The aim is to find the share of Te replaced by Se at which the density of Ge2BiSbTe5 (Cm) reaches 6.077 g/cm³, within 0.030 g/cm³. This is determined by a series of MACE-MPA-0 calculations in MACE 0.3.16. Calculations are available only at the following settings: 0, 20, 60, 80 and 100 %.

The first run, at 60 %, gives 5.907 g/cm³. This is below the target, and a single run does not show in which direction to move. A second run is therefore made at 0 %, giving 6.200 g/cm³. Drawing a straight line through the two most recent points, one expects the target at roughly 25 %. The run at 20 %, the nearest available setting, gives 6.082 g/cm³. The result lies within the tolerance, so the search is concluded.